Candidates: 11 crystals of two elements. Wanted: a minimum direct gap of 3.62 eV, tolerance 0.30 eV. The minimum direct gap is computed candidate by candidate with PW91 in GPAW. Relaxation of the structures preceded these runs and used r2SCAN.

The mean atomic mass is already known for every candidate:

```
candidate,structure,mean atomic mass (u)
TiO2,P6_222,26.6
BeF2,P3_121,15.7
Ta2O5,Cmmm,63.1
InI,Cmcm,120.9
TiO2,rutile,26.6
RuP4,P2_1/c,45.0
MgF2,rutile,20.8
FeP2,Pnnm,39.3
Nb2O5,I4/mmm,38.0
SiO2,P4_12_12,20.0
WS3,P4/ncc,70.0
```

Earlier results for crystals of two elements show a trend. Those with a higher mean atomic mass mostly have a smaller minimum direct gap. This guides the choice of the next candidate. First: Nb2O5. Result: 0.84 eV. The result is below the target. BeF2 has a lower mean atomic mass (15.7 u) and is tried next. It gives 8.83 eV. The result is above the target. TiO2 (P6_222) has a higher mean atomic mass (26.6 u) and is tried next. It gives 3.51 eV. This is the crystal the search was for. The search ends.